Calculations with PBEsol in GPAW determine the pressure at which the minimum optical phonon frequency of GeSn2C (P-4m2) comes to 61.9 cm⁻¹, within 0.5 cm⁻¹. The available settings are limited to 0, 2, 4 and 6 GPa.

The search starts at 0 GPa, which gives 68.4 cm⁻¹. The starting setting lay at the limit of the range, and its value exceeded the target. All remaining candidates lay on one side of it. 4 GPa was tried next and gave 62.2 cm⁻¹. This is within the tolerance. The search ends after two runs.